**A search over pressure for a target lattice parameter b of MgVAsO6 (Cm)**

At which pressure does MgVAsO6 (Cm) have a lattice parameter b of 3.552 Å, within 0.004 Å? We answer this question with PBEsol calculations in Quantum ESPRESSO 7.5. The calculations are possible at 0, 1.5, 3 and 4.5 GPa and at no other setting.

The search starts at 0 GPa, where the result is 3.619 Å. The current value is too high, and pressure usually shortens the lattice parameters. The next setting is therefore 1.5 GPa. It returns 3.561 Å.

We keep the direction of the last step and go further, to 3 GPa, where we get 3.552 Å. The search stops here, with three runs in total, because this value matches 3.552 Å closely enough.